## Finding a crystal with a target effective hole mass among crystals that contain tellurium

Among 9 crystals that contain tellurium, the goal is an effective hole mass of 0.17 mₑ, within 0.01 mₑ. Candidates are calculated individually with PBE using SIESTA.

For each candidate we already have the minimum direct gap from earlier calculations:

```
candidate,structure,minimum direct gap (eV)
HgPbTe2,R3m,0.8
Mg2Hg3Te4Se,Imm2,0.5
SnPb4Te4Se,Imm2,0.5
Mg2Zn2TeSeS2,P1,1.6
Mg6Te5Se,P-3m1,1.0
Cs2LaYZn2Te6,C2/m,1.6
Zn3Cd5Te8,Cm,0.7
Mg2Pb2Te3Se,Fmm2,1.4
TaCu3Te4,P-43m,1.6
```

Earlier results show that, for crystals that contain tellurium, those with a larger minimum direct gap mostly have a larger effective hole mass. The choice of candidates follows this.

1. The first candidate, Mg6Te5Se, gives 0.33 mₑ.
2. That is too high, so the next candidate should have a smaller minimum direct gap: Mg2Hg3Te4Se, with 0.5 eV. It gives 0.13 mₑ.
3. That falls short, so the next candidate is Zn3Cd5Te8, with a larger minimum direct gap of 0.7 eV. Its result is 0.17 mₑ.

This crystal matches the target within tolerance, which ends the search.